# IrRu (WC type): biaxial strain in the (0001) plane required for a given density

We seek the biaxial strain in the (0001) plane that brings the density of IrRu (WC type) to 17.42 g/cm³, within 0.05 g/cm³, using PBE calculations in CP2K 2026.2. Runs can be made only at -3, -2, -1 and 0 %.

First run, at 0 %: 17.27 g/cm³.
The value is too low. Given that stretching a crystal usually lowers its density, the appropriate next setting is -2 %. The run with -2 % gives 17.79 g/cm³.
The linear estimate is about -0.6 %, and the nearest setting available is -1 %. It gives 17.53 g/cm³.
The target 17.42 g/cm³ falls between the results for -1 % and 0 %, which are adjacent settings. Both miss the tolerance. Closest: -1 %, at 17.53 g/cm³. A straight line between the two results crosses the target near -0.6 %.